The mean nearest-neighbour distance of HfO2 (Pbca) as a function of the share of Hf replaced by Zr

To find the share of Hf replaced by Zr that brings the mean nearest-neighbour distance of HfO2 (Pbca) to 2.090 Å within 0.001 Å, a series of PBEsol calculations was run in VASP. Calculations are, however, available only at 0, 25, 50, 87.5 and 100 %, so the answer must be drawn from these settings alone.

A first calculation at 87.5 % produces 2.099 Å.

The result lies above the target, but one run cannot indicate the direction to move. A second run at 100 % gives 2.104 Å.

Drawing a straight line through the two most recent results, one expects the target at roughly 65 %. At 50 %, the nearest available setting, the value is 2.090 Å.

The result lies within the tolerance, so no further runs are needed.